Reaching a chosen mean nearest-neighbour distance in ScInN2 (P4/mmm) by adjusting strain along [100] under uniaxial stress

We want to find the strain along [100] under uniaxial stress at which ScInN2 (P4/mmm) attains a mean nearest-neighbour distance of 2.2616 Å, to within 0.0008 Å. This is done with a series of calculations using PBEsol in Quantum ESPRESSO. The settings available for the runs are limited to -1.5, -1, -0.5 and 0 %.

The first run, at 0 %, gives 2.2723 Å.
The result up to this point is too high. It is known that stretching a crystal usually moves its atoms apart, so the setting has to be shifted accordingly, and with -0.5 % the calculation gives 2.2672 Å.
A linear estimate from the last two runs places the target at roughly -1.05 %, so the next run is at the nearest available setting, -1 %. It gives 2.2621 Å.
This meets the target of 2.2616 Å within the tolerance, and so the search is finished.

For reference, every run discussed so far is collected in the following table, in the order in which it was carried out.

| strain (%) | mean nearest-neighbour distance (Å) |
|---|---|
| 0 | 2.2723 |
| -0.5 | 2.2672 |
| -1 | 2.2621 |